### Matching a target volume per atom within crystals of two elements

Using PBE+D4 in CP2K, we calculate the volume per atom of 14 crystals of two elements one by one until one reaches 11.21 Å³ within 0.80 Å³.

The known mean atomic mass of all candidates appears in the table below.

| candidate | structure | mean atomic mass (u) |
|---|---|---|
| SiO2 | rutile | 20 |
| RbF | rock salt | 52 |
| In2Cd | I4/mmm | 114 |
| BiSe3 | P4/mmm | 111 |
| Al4Cu | I4/mmm | 34 |
| LiH | rock salt | 4 |
| Al2Cu | I4/mcm | 39 |
| GaP | rock salt | 50 |
| BP | zinc blende | 21 |
| AgI | rock salt | 117 |
| AgSe | zinc blende | 93 |
| CdSe5 | Pmn2_1 | 85 |
| CaF2 | P4/mmm | 26 |
| Al2Se3 | R3 | 58 |

Earlier work on crystals of two elements shows the volume per atom mostly rising together with the mean atomic mass, so candidates with a higher mean atomic mass are expected to have a larger volume per atom.

We begin with Al2Se3, which gives 24.33 Å³. The result exceeds the target. We therefore pick LiH, whose mean atomic mass is lower at 4 u, and obtain 7.94 Å³. A linear estimate from the last two results suggests a mean atomic mass of about 15 u. Among those left, SiO2 is nearest, at 20 u. Its result is 7.91 Å³. Contrary to the rule of thumb, SiO2 takes the value further from the target. The mean atomic mass alone does not decide the outcome, and we continue. Since the value lies below the target, we choose a higher mean atomic mass and calculate Al4Cu (34 u), which gives 14.68 Å³. From a linear estimate, the target lies at a mean atomic mass of about 27 u. Among the candidates left, CaF2 is closest with 26 u, giving 14.17 Å³. Since the value lies above the target, we choose a lower mean atomic mass and calculate BP (21 u), which gives 11.39 Å³. The search ends with BP, at 11.39 Å³, after six runs.